# Tuning the change in volume per atom of InAg3 (Cu3Au type) by changing the pressure

In this example, the question is at which pressure the change in volume per atom of InAg3 (Cu3Au type) reaches -12.14 %, within 0.40 %. To answer it, we run calculations with PBEsol in GPAW 26.7.0. For this question, the allowed settings are 5, 10, 15 and 20 GPa. A run at any other setting is not possible.

Starting at 10 GPa, the result is -7.37 %. That is too high. With only one run, we do not yet know which way to go, so a second run is made at 20 GPa. It gives -12.25 %.

Since this lies within the tolerance, no further runs are needed. By interpolating between the runs, we estimate that exactly -12.14 % is reached at about 19.77 GPa.